### Screening crystals of space group I4/mmm for a target transverse speed of sound

This search covers 13 crystals of space group I4/mmm. It seeks a transverse speed of sound of 1.5 km/s (tolerance 0.1 km/s) and calculates it with PET-OMat-S in UPET for one candidate at a time.

Known mean nearest-neighbour distance of the candidates, from earlier calculations, is listed below.

```
candidate  mean nearest-neighbour distance (Å)
YAl8Ni4                                 2.5755
FeN                                     2.0164
NiRu2Si6                                2.4088
NiMo2                                   2.6552
SrLi2Si2                                2.6719
TiGa5Cu2                                2.6773
Fe2Ni                                   2.4761
CaGe2                                   2.8796
Co2NiMo2                                2.5277
VAg8                                    2.8989
LaMo2B2                                 2.4577
AlMo2                                   2.6846
YSc2AlN4                                2.1565
```

Earlier results show a pattern for crystals of space group I4/mmm. Those with a larger mean nearest-neighbour distance mostly have a lower transverse speed of sound, which guides the next pick.

1. The first candidate is AlMo2. Its transverse speed of sound comes out at 3.1 km/s.
2. Too high. Next comes VAg8, with a larger mean nearest-neighbour distance of 2.8989 Å, giving 1.5 km/s.

This crystal is the one looked for, found after two runs.